Finding a wanted minimum direct gap among crystals of space group C2/c that contain oxygen

I used SCAN in VASP 6.6.1 to find which of 9 crystals of space group C2/c that contain oxygen reaches a minimum direct gap of 6.86 eV. The tolerance was 0.10 eV, and each run covered one candidate. Before these calculations, the structures were relaxed with r2SCAN. This table lists the known mean atomic mass of every candidate.

| candidate | mean atomic mass (u) |
|---|---|
| Al2SiO5 | 20.26 |
| Cu2PbO2 | 73.26 |
| Ta2O5 | 63.13 |
| ZnSi2SnO6 | 33.63 |
| Hf2N2O | 80.20 |
| Al2Ge2O7 | 28.29 |
| NaSbO2 | 44.19 |
| MgSi2SnO6 | 29.52 |
| CdSi2SnO6 | 38.33 |

The choice was guided by earlier results for crystals of space group C2/c that contain oxygen. In those, a higher mean atomic mass mostly came with a smaller minimum direct gap.

The search began with Cu2PbO2. That gives 0.91 eV.

This falls short. Al2SiO5 has a lower mean atomic mass, 20.26 u, so I tried it next. It gives 6.84 eV.

That settles it, after two runs in total.